### Search over pressure for a target density in MnZnAlCu (P4mm)

Using MACE 0.3.16 with MACE-MPA-0, runs for MnZnAlCu (P4mm) at different values of pressure are made until the density comes within 0.1 g/cm³ of 6.8 g/cm³. We can run at 0, 4, 8 and 12 GPa, with nothing in between.

The search starts at 0 GPa, which gives 6.6 g/cm³. Result too low at this point. It is known that pressure raises the density. Following that, 4 GPa was tried and gave 6.8 g/cm³. Close enough to 6.8 g/cm³. Done after two runs.